The question is at which strain along [0001] under uniaxial stress the volume per atom of TaNb4N5 (P-6m2) reaches 10.55 Å³, within 0.01 Å³. Calculations with PET-OMAD-S in UPET are used to answer it. Calculations are available only at -2, -1, 0, +1 and +2 %.

The search begins at 0 %, which yields 10.66 Å³.

The value so far is too high. It is known that stretching a crystal usually gives it more volume. The next run therefore uses −1 %, which gives 10.61 Å³.

Fitting a straight line through the last two runs suggests about −2.2 %. At −2 %, the nearest available setting, the value is 10.55 Å³.

The target of 10.55 Å³ is thus met within the tolerance. The search ends after three runs.

All runs discussed so far are collected in the following table, in the order of their execution.

| strain (%) | volume per atom (Å³) |
|---|---|
| 0 | 10.66 |
| −1 | 10.61 |
| −2 | 10.55 |